Finding the biaxial strain in the (0001) plane that gives FeNi (R-3m) a wanted Fermi velocity

We want the Fermi velocity of FeNi (R-3m) to come to 3.57 ×10⁵ m/s, within 0.01 ×10⁵ m/s, by changing the biaxial strain in the (0001) plane. Calculations with PBE in SIESTA show when it does. The crystal structures were relaxed beforehand with another method, PBEsol. The choice is limited to 0, +0.5, +1 and +1.5 %, the only settings at which runs can be made.

At +1.5 %, the first result is 3.50 ×10⁵ m/s. The first result, taken at an end of the range, was too low. That leaves settings on one side only, so we go on with +0.5 %, which yields 3.62 ×10⁵ m/s. Draw a straight line through the last two results: it hits the target near +0.92 %. The nearest setting we can use is +1 %, and it gives 3.56 ×10⁵ m/s. The result is within the tolerance, so no more runs are needed. The search took three runs.